**Finding the pressure that gives MgGeN2 (R3m) a chosen lattice parameter c**

I want to find the pressure at which MgGeN2 (R3m) has a lattice parameter c of 15.89 Å, within 0.02 Å. For this I use PBEsol in VASP. I can only run the calculation at 0, 5, 10 and 15 GPa, so I will restrict the search to these settings.

I begin at 0 GPa, which gives 16.20 Å. The current result is too high. I use the fact that pressure usually shortens the lattice parameters, so 10 GPa is the natural next step. It gives 15.88 Å. The result lies within the tolerance of the target, so I am done after two runs. Interpolating between the runs, I would expect exactly 15.89 Å at about 9.69 GPa.